At what pressure does ReMoP2Cl2 (P-6m2) have a volume per atom of 16.210 Å³, to within 0.040 Å³? I find out with calculations in the unnamed code, using PBE+D3(BJ). The available settings are limited to 0, 1, 2, 3 and 4 GPa. No other settings can be run.

At 0 GPa the result is 16.471 Å³. So far the result is too high. It is known that pressure lowers the volume per atom. This points me to 2 GPa, and that run gives 15.995 Å³. A linear estimate from the last two runs puts the target near 1.1 GPa. I run at 1 GPa, the closest available setting, and get 16.216 Å³. With this value inside the tolerance, the search is complete after three runs.